Which of the crystals that contain germanium has the wanted minimum direct gap?

Using VASP 6.6.1 with r2SCAN, candidates from 13 crystals that contain germanium are calculated one by one until the minimum direct gap matches 0.76 eV within 0.10 eV.

Below, the known mean atomic mass of each candidate is listed:

| candidate | structure | mean atomic mass (u) |
|---|---|---|
| Ag4SiGeS6 | P1 | 60.4 |
| Ge6TeSe5 | Cm | 79.9 |
| BaHgGeSe4 | Ama2 | 103.8 |
| GeSb2O6 | P-31m | 45.8 |
| Si5Ge6Sn | P-4m2 | 57.9 |
| TiGeO4 | P-4m2 | 30.7 |
| ZrTi2GeO8 | Cmmm | 32.3 |
| Ge2Bi2Te4S | Cm | 122.9 |
| MgGeO3 | Pnma | 29.0 |
| SiGe5N8 | I-4 | 35.9 |
| HfSi2GeO8 | P3 | 36.3 |
| ZrGeC2 | R3m | 47.0 |
| Ge2Sn6Te2Se5S | Pm | 96.2 |

The choice is guided by earlier results for crystals that contain germanium, where a smaller minimum direct gap is mostly found together with a higher mean atomic mass. We start with SiGe5N8. Its minimum direct gap comes out as 2.84 eV. Too high. A higher mean atomic mass is needed, so Ge6TeSe5 (79.9 u) is next, giving 0.72 eV. Here the search ends, since this is the crystal we wanted.